We require a crystal, from 13 crystals of four elements, whose band gap is 1.744 eV (tolerance 0.100 eV). Each candidate is calculated in turn with CP2K at the PBEsol level. Before these calculations, all structures had been relaxed using r2SCAN.

Each candidate's mean atomic mass is known in advance, as shown here.

\begin{tabular}{lr}
\hline
candidate & mean atomic mass (u) \\
\hline
Ba2ZrHfO6 (P4/mmm) & 64.04 \\
CoIrAsP (Pmm2) & 89.26 \\
Ca3HfTiO7 (I4mm) & 38.22 \\
ZrPdTe2S2 (P2/m) & 86.16 \\
Sc2TaNbO8 (C2) & 40.98 \\
HfGe2SnO8 (I-4) & 47.54 \\
LaMgScO4 (P4/nmm) & 38.88 \\
LaZrNO2 (Pmma) & 55.23 \\
Ta2WMoSi8 (Cmm2) & 72.20 \\
NaTi2BiO6 (Fm-3m) & 42.37 \\
NiIrRu2Si8 (P2/m) & 56.48 \\
CuAuSnBi (P3m1) & 147.05 \\
Sr2TiRuO6 (P4/mmm) & 42.02 \\
\hline
\end{tabular}

Past results for crystals of four elements suggest that a higher mean atomic mass mostly means a smaller band gap, and this is used to guide the search. The first calculation, for Sr2TiRuO6, yields 0.000 eV. Next comes Ca3HfTiO7, chosen for its lower mean atomic mass of 38.22 u because the last result was too low, and it yields 1.727 eV. This crystal meets the requirement, and no further candidates need checking.